**Identifying a crystal with a prescribed ionisation energy among films with (100) faces**

The goal was to identify which of 13 films with (100) faces has an ionisation energy of 6.4 eV to within 0.1 eV. For this purpose, the ionisation energy was calculated with PBEsol in Quantum ESPRESSO 7.5, one candidate after another.

For each candidate, the band gap obtained in earlier calculations is given in the table below.

```
candidate	crystal structure	film	band gap (eV)
ZnCd4Se3S2(100)	Imm2	6.2 Å	1.65
ZrTiO4(100)	–	10 Å, O at the surface	2.40
Zn5Se4S(100)	I-4m2	5.9 Å	1.94
In5SbAs2P2(100)	I-4m2	8.6 Å	0.67
RbNaLi2O2(100)	Pmn2_1	5.2 Å	1.43
Al2O3(100)	C2/m	5.7 Å	4.28
CsRbSe(100)	P4/nmm	8.6 Å	1.49
Al2GaP3(100)	Imm2	5.8 Å	0.36
Nb2O5(100)	C2/m	12.9 Å	1.20
In2SeS(100)	Pmn2_1	8.1 Å	0.91
Mg5TeS4(100)	I-4m2	6.2 Å	1.81
BaSrTiSnO6(100)	I-4	8.5 Å	2.31
YTaO4(100)	P2_1	10.2 Å	2.98
```

For films with (100) faces, a larger band gap has mostly been found alongside a higher ionisation energy in earlier results, which informed the order in which candidates were examined.

We began with Zn5Se4S(100), for which the calculation yields 5.7 eV. As the value lies below the target, the search continued with ZrTiO4(100), which has a larger band gap of 2.40 eV and gives 6.4 eV. This candidate is accordingly the crystal in question, which brought the search to an end.